We look for a crystal among 14 crystals of space group C2/m whose formation energy is −2.811 eV/atom, to within 0.100 eV/atom. Each candidate is calculated in turn, using r2SCAN in the unnamed plane-wave code.

The mean nearest-neighbour distance of each candidate is known from earlier calculations. The values are listed below.

\begin{tabular}{lr}
\hline
candidate & mean nearest-neighbour distance (Å) \\
\hline
MgSiO3 & 1.6955 \\
Cd4PbSe5 & 2.8334 \\
ZrTiO4 & 1.9116 \\
Cu3AuSn4 & 2.6037 \\
AlIn2N3 & 2.1401 \\
CoNiMo6B6 & 2.0875 \\
Nb2O5 & 1.8546 \\
MgBi2O6 & 2.0208 \\
KZr2BiO6 & 2.0984 \\
Zr2V2WMo & 2.7741 \\
Ti2SiGe & 2.6111 \\
Sr4NbRhO8 & 2.1247 \\
Hf2V2WMo & 2.7516 \\
Ti2V2WMo & 2.6734 \\
\hline
\end{tabular}

Within crystals of space group C2/m, the mean nearest-neighbour distances and formation energies from earlier results mostly rise together. A larger mean nearest-neighbour distance thus points to a higher formation energy. This guides which candidate is tried next.

First, AlIn2N3 is calculated. The result is −0.240 eV/atom.

This is too high. A crystal with a smaller mean nearest-neighbour distance is next: MgSiO3, with 1.6955 Å. It gives −3.027 eV/atom.

A straight line through the last two results puts the target at a mean nearest-neighbour distance of about 1.7300 Å. Of the crystals left, Nb2O5 comes nearest with 1.8546 Å, and it gives −2.770 eV/atom.

This crystal fulfils the target of −2.811 eV/atom. The search is complete.